### Finding the biaxial strain in the (001) plane that gives ZnS (zinc blende) a chosen band gap

For ZnS (zinc blende), a band gap of 2.112 eV is targeted, with a tolerance of 0.010 eV. The biaxial strain in the (001) plane is varied, and each setting is calculated with PBE in ABINIT 10.8.3. Before these calculations, all structures were relaxed with PBEsol. Only the settings 0, +0.8, +1.6 and +2.4 % are accessible in the calculations.

A first calculation is made at 0 %. It yields 2.242 eV.
The first run was made at an extreme setting. Its result was too high. This left only the settings on one side as candidates. The next choice was +1.6 %, which gave 2.109 eV.
The target was 2.112 eV, and this result lies within the tolerance. The search therefore ends.